Finding the pressure that sets the change in volume per atom of BaSrZrHfO6 (P2/m)

At what pressure does the change in volume per atom of BaSrZrHfO6 (P2/m) reach -3.890 %, to within 0.200 %? We answer this with calculations using SCAN in VASP. Only the settings 2, 4, 6 and 8 GPa can be computed. Intermediate values are not available.

At 4 GPa the calculation gives -2.253 %. This is too high, and a single run cannot tell us which way to go, so a second run is made at 2 GPa. It gives -1.121 %. Drawing a straight line through the two most recent results, we expect the target near 6.9 GPa. We therefore run at 6 GPa, the closest setting to hand, and obtain -3.315 %. Since the last step helped without reaching the target, we carry on to 8 GPa and find -4.315 %. The neighbouring settings 6 GPa and 8 GPa give results on either side of the target of -3.890 %, and neither is within the tolerance. Of the two, 8 GPa comes closer, with -4.315 %. If the result varied linearly between them, the target would be reached at about 7.2 GPa.